# Adjusting the pressure to obtain a given lattice parameter a in ZnCoPb2S4 (P4/mmm)

This section describes how I searched for the pressure at which the lattice parameter a of ZnCoPb2S4 (P4/mmm) equals 4.447 Å within 0.004 Å, with calculations at the PET-OMat-S level in UPET. Only 0, 1, 2 and 3 GPa can be used as settings.

Starting at 0 GPa, I obtain 4.525 Å. I found the value to be too high. As pressure usually shortens the lattice parameters, the next setting to try was 1 GPa, and it gave 4.494 Å.

That moved the result toward the target without reaching it, so the next run was further along, at 2 GPa. It yields 4.468 Å. A linear estimate from the last two points gives about 2.8 GPa, so I chose the nearest available setting, 3 GPa. This yields 4.445 Å. This is within the tolerance of the target, so I stopped the search here.